**Crystals of space group Pm: search for a given minimum optical phonon frequency**

The question was which of 10 crystals of space group Pm has a minimum optical phonon frequency of 114.98 cm⁻¹, within 3.00 cm⁻¹. We calculated the minimum optical phonon frequency for one candidate at a time with PET-OMat-S in UPET. Each candidate's bulk modulus had been calculated earlier. These values are given below.

```
candidate      bulk modulus (GPa)
Al4SbAs2N                   70.12
Hg3Pt3Sn2                   77.57
Hf3MoSi4                   160.43
TiCoNi2Si4                 143.71
Si8GeC7                    177.10
Mg2BeCd2HgSe6               47.01
Ni2CuAg3Sn2                100.53
CoNi3Pt4Si8                170.54
Ca2ZnGe3H2                  46.26
AlGaB2N4                   233.95
```

Earlier results for crystals of space group Pm showed that those with a higher bulk modulus mostly have a higher minimum optical phonon frequency. This guided the choice of candidates.

For Mg2BeCd2HgSe6, the first candidate, the result was 24.69 cm⁻¹. This was too low, so a crystal with a higher bulk modulus came next: Hf3MoSi4, whose bulk modulus is 160.43 GPa. It gave 115.36 cm⁻¹. It was within the tolerance, so this crystal was the one sought and the search stopped.